The task is to find the biaxial strain in the (10-10) plane at which SrGaSiH (P3m1) has a volume per atom of 18.407 Å³, to within 0.070 Å³. The calculations use PBEsol in VASP. Only the following settings are available for runs: -2.4, -1.2, 0, +1.2 and +2.4 %.

We begin at 0 % and obtain 18.083 Å³.

At this stage the value is too low. Physics helps with the next step: stretching a crystal usually gives it more volume. We therefore choose +2.4 %, which gives 18.760 Å³.

From a straight line through the last two points we estimate +1.1 %. The closest setting available is +1.2 %, giving 18.420 Å³.

Since this is within the tolerance, the search is finished after three runs.